## Biaxial strain in the (001) plane and the minimum direct gap of Hf3PbO8 (Immm)

The aim was to find the biaxial strain in the (001) plane at which the minimum direct gap of Hf3PbO8 (Immm) reached 3.62 eV, within 0.03 eV. Each run was an HSE12 calculation in VASP 6.6.1. Before these calculations, all structures were relaxed with r2SCAN. The settings open to the runs were limited to -3, -2, -1 and 0 %.

A first run was made at 0 %, giving 3.42 eV. The value from the first run, made at the edge of the available settings, was too low. This left settings on one side only. -2 % came next and gave 3.82 eV.

A straight line through the last two runs reached the target at about -1.0 %. The nearest available setting was -1 %, which gave 3.62 eV. The result matched the target of 3.62 eV within the tolerance, and no further runs were made.

Every run mentioned above appears in the table below, in the order it was made.

| strain (%) | minimum direct gap (eV) |
|---|---|
| 0 | 3.42 |
| -2 | 3.82 |
| -1 | 3.62 |